## The band gap of SrSnS3 (Pnma) as a function of strain along [100] under uniaxial stress

We ask at which strain along [100] under uniaxial stress the band gap of SrSnS3 (Pnma) reaches 1.08 eV, within 0.01 eV. r2SCAN+rVV10 calculations in VASP answer this. The structures come from an earlier relaxation with PBEsol. Calculations are available only at 0, +1.5, +3 and +4.5 %.

At 0 %, the result is 0.99 eV. The search began at an end of the available settings. That result falls short of the target. The next candidate is +3 %, on the only side left. It yields 1.16 eV. The last two runs suggest, by a straight line, about +1.6 %. The closest setting we can use is +1.5 %. It yields 1.07 eV. The run at +1.5 % gives 1.07 eV and meets the target.